Finding the biaxial strain in the (0001) plane that gives Co3Pd (R-3m) a chosen Fermi velocity

Here we search for the biaxial strain in the (0001) plane that gives Co3Pd (R-3m) a Fermi velocity of 2.930 ×10⁵ m/s, to within 0.010 ×10⁵ m/s. The calculations are done with PBE, using FLEUR MaX-R8.1. We cannot choose any setting we like here. The only ones we can run are -2.25, -1.5, -0.75 and 0 %.

The first run, at 0 %, gives 2.879 ×10⁵ m/s. With -1.5 %, the next run gives 2.998 ×10⁵ m/s. We chose this setting because the first run, made at one end of the range, gave a value that was too low, which leaves only the settings on one side. A straight line through the last two runs reaches the target at about -0.64 %. The nearest setting available is -0.75 %, and it gives 2.935 ×10⁵ m/s. This is within the tolerance, so we stop. In total the search needed three runs.